# Search among crystals that contain indium by minimum direct gap

Among 10 crystals that contain indium, a crystal with a minimum direct gap of 1.480 eV within 0.090 eV is sought. The minimum direct gap is calculated for one candidate at a time, with HSE06 in VASP. The crystal structures had been relaxed beforehand with PBE.

Known values of mean atomic mass for all candidates are given in the following table.

```
candidate   structure  mean atomic mass (u)
AlGaIn2N4          Pm                  47.8
Al4InSb5         Imm2                  83.2
Al4InBN6         P3m1                  26.5
AlIn2N3         P-3m1                  49.8
AlInSbAs           Pm                  84.6
GaIn3As2P2      P-4m2                  78.2
Y2InN3          P-3m1                  55.8
La3Sc2InN6       P3m1                  58.8
Sc3InO6            R3                  34.6
Cs2InAgBr6      Fm-3m                  96.8
```

Among crystals that contain indium, a higher mean atomic mass has mostly gone with a smaller minimum direct gap in earlier results. The choice of candidate is guided by this. For Y2InN3, the first candidate, a minimum direct gap of 3.095 eV is obtained. As the last value lies above the target, AlInSbAs, with a higher mean atomic mass of 84.6 u, follows. It yields 0.701 eV. From a straight line through the two most recent points, a mean atomic mass of about 75.2 u is expected to meet the target. Among those left, GaIn3As2P2 (78.2 u) is nearest, and its result is 0.749 eV. A lower mean atomic mass is sought because the last value is too low. The candidate La3Sc2InN6 (58.8 u) is taken and gives 1.456 eV. The crystal sought is thereby found, and no further candidates are examined.